# Finding the pressure that gives Y2MgGeS6 (P-6m2) a chosen lattice parameter a

Which pressure gives Y2MgGeS6 (P-6m2) a lattice parameter a of 4.2199 Å, within 0.0060 Å? We answer this with PBE calculations in VASP. The answer has to come from a fixed set of settings, because runs are possible only at 0, 2, 4 and 8 GPa.

At 0 GPa, our first run yields 4.2328 Å.

The last value is too high, and pressure usually shortens the lattice parameters. So we step to 2 GPa, where the calculation returns 4.2026 Å.

Settings 0 GPa and 2 GPa are neighbours, and their results bracket 4.2199 Å. Neither result is close enough. We report 0 GPa as the closest, at 4.2328 Å, and a linear interpolation puts the target near 0.9 GPa.